12 crystals that contain carbon are candidates. Goal: entropy at 298 K 18.38 J/(K·mol of atoms) within 0.40 J/(K·mol of atoms). The entropy at 298 K of each is computed in turn with PET-OMAD-S in UPET.

The mean atomic mass of each candidate is already known:

```
candidate   structure  mean atomic mass (u)
NbC           WC type                 52.46
CO2          P4_32_12                 14.67
TaNb3C4         Pm-3m                 63.46
Ti3CdC          Pm-3m                 53.60
CaCdC2O6          R-3                 27.25
Cs3RbPd2C4         Cm                 74.51
NbSiC2          P-4m2                 36.25
ZrTi2C3        I4/mmm                 37.17
LaNi2B2C       I4/mmm                 48.32
Zr2TaC2N        P-3m1                 66.90
TiNb2C3          Immm                 44.95
SiGe2C          P-4m2                 46.34
```

Earlier results for crystals that contain carbon show that those with a higher mean atomic mass mostly have a higher entropy at 298 K. This guides the choice of candidates.

Cs3RbPd2C4 is calculated first: 38.73 J/(K·mol of atoms). Above target. NbSiC2, whose mean atomic mass is lower at 36.25 u, gives 15.70 J/(K·mol of atoms). Linear estimate: target at mean atomic mass ≈ 40.70 u. The closest remaining candidate, ZrTi2C3 at 37.17 u, gives 15.16 J/(K·mol of atoms). The result for ZrTi2C3 moved away from the target, against the rule of thumb. Mean atomic mass is not all that counts. The search continues. Since the result is below the target, TiNb2C3 is chosen next for its higher mean atomic mass of 44.95 u. Its result is 17.01 J/(K·mol of atoms). A straight line through the last two results puts the target at a mean atomic mass of about 50.71 u. Nearest among those left: NbC (52.46 u), giving 18.21 J/(K·mol of atoms). This crystal is the one sought. Search complete.